This entry records a search for the pressure that brings the lattice parameter a of HfV4C3 (P6_3/mmc) to 2.9322 Å, with a tolerance of 0.0010 Å. Each run uses r2SCAN in VASP. The settings open to calculation are limited to 0, 2.5, 5 and 7.5 GPa.

The first run, at 0 GPa, gives 2.9420 Å. At this stage the result is too high. It is known that pressure usually shortens the lattice parameters, so the search moved to 2.5 GPa, which gave 2.9319 Å.

As this is within the tolerance around the target, the search ends. An interpolation between the runs puts the point of exactly 2.9322 Å at roughly 2.43 GPa.